# Finding the right strain along [100] under uniaxial stress for a chosen volume per atom in CsCrP2Se7 (C2)

At which strain along [100] under uniaxial stress does the volume per atom of CsCrP2Se7 (C2) reach 31.81 Å³, within 0.01 Å³? Calculations with PBE in VASP 6.6.1 can answer this. Runs were possible at a fixed set of settings only. These were -0.5, 0, +0.5 and +1 %.

We start at +1 %. The result is 31.94 Å³.

The current value is too high. Here the physics helps, since stretching a crystal usually gives it more volume. The next setting is therefore +0.5 %. It gives 31.88 Å³.

Draw a straight line through the last two points. It reaches the target near -0.08 %. At 0 %, the nearest option, the result is 31.82 Å³.

The target is reached, and the search ends after three runs.